At what biaxial strain in the (001) plane does the volume per atom of TiCoCu2 (P4mm) come to 12.87 Å³, within 0.01 Å³? I answered this with MACE-MPA-0 calculations in MACE 0.3.16. In practice, runs were possible at the following settings and no others: 0, +0.5, +1 and +1.5 %.

A first run was made at +0.5 %, and the result is 12.74 Å³.

It is known that stretching a crystal usually gives it more volume. As the result up to this point was too low, this pointed towards +1 %, which gave 12.80 Å³.

A straight line through the last two runs reaches the target at about +1.58 %. The nearest available setting is +1.5 %, which gives 12.87 Å³.

The result is within the tolerance of the target, so the search finished after three runs.